Biaxial strain in the (100) plane required for a target in-plane stress in Bi (Cmce)

The question is which biaxial strain in the (100) plane brings the in-plane stress of Bi (Cmce) to 0.673 GPa, within 0.100 GPa. Calculations with PBEsol in VASP answer it. Runs are available only at -1.5, -0.75, +0.75 and +1.5 %.

Starting at +1.5 %, the calculation gives 1.181 GPa.

The result so far is too high, and more stretching needs more tensile stress. This points to −0.75 %, which gives −0.649 GPa.

A straight line through the last two runs reaches the target at about +0.88 %. The nearest available setting, +0.75 %, gives 0.634 GPa.

The target was 0.673 GPa. This result is within tolerance, and the search stops here.